Choosing the pressure to tune the lattice parameter a of TiTaRu2 (P4/mmm)

We searched for the pressure that brings the lattice parameter a of TiTaRu2 (P4/mmm) to 3.0655 Å within 0.0020 Å, using PBEsol in SIESTA. No setting other than 0, 2, 4 and 8 GPa can be run.

A first calculation at 0 GPa yields 3.0815 Å.

Because pressure usually shortens the lattice parameters, a result that is too high points to 2 GPa. That run gives 3.0742 Å.

A linear estimate from the last two runs puts the target at about 4.4 GPa, so we run the closest setting, 4 GPa, and get 3.0649 Å.

The result is within tolerance, which ends the search after three runs.